### Ga3InSbAs3 (Cm) and the share of Ga replaced by Al needed for a target volume per atom

At which share of Ga replaced by Al does the volume per atom of Ga3InSbAs3 (Cm) reach 26.612 Å³, within 0.030 Å³? Calculations with MACE-MPA-0 in MACE answer this. Each candidate setting must come from this list: 0, 33.3, 66.7 and 100 %.

The search opens at 0 % with a result of 26.673 Å³.

The search starts at an extreme setting, and the value there is too high. That leaves only one direction to go. Setting 33.3 % comes next and yields 26.500 Å³. The search ends without a match. Settings 0 % and 33.3 % sit next to each other and their results enclose the target of 26.612 Å³, but each falls outside the tolerance. The best available is 0 %, giving 26.673 Å³. Interpolating linearly between the two puts the target at roughly 12 %.